For AlGa3O6 (Cm), the question is which strain along [010] under uniaxial stress brings the band gap to 2.659 eV, within 0.005 eV. Runs with PBEsol in VASP settle it. We are restricted to the settings -2, -1, 0, +1 and +2 %, since these are the only ones for which calculations can be run.

At 0 %, the starting point, the result is 2.635 eV. This is too low, and a single run does not tell us in which direction to move, so a second run is made at +2 %. It gives 2.580 eV. The last two runs, joined by a straight line, point to roughly -0.9 %. At -1 %, the nearest available setting, the result is 2.659 eV. This is close enough to the target, and no further run is needed.